# Matching the volume per atom of Hf (hcp) to a target through the pressure

At which pressure does the volume per atom of Hf (hcp) reach 22.37 Å³, within 0.04 Å³? Calculations with CHGNet 0.3.0 in the chgnet package answer this. The possible settings are 0, 1, 2 and 4 GPa, and no others.

The first run, at 2 GPa, gives 21.99 Å³. The value so far is too low. Since pressure lowers the volume per atom, the next setting is 0 GPa, which gives 22.38 Å³. That is within tolerance, so no further run is needed. The search took two runs. Interpolation between the runs gives about 0.05 GPa for exactly 22.37 Å³.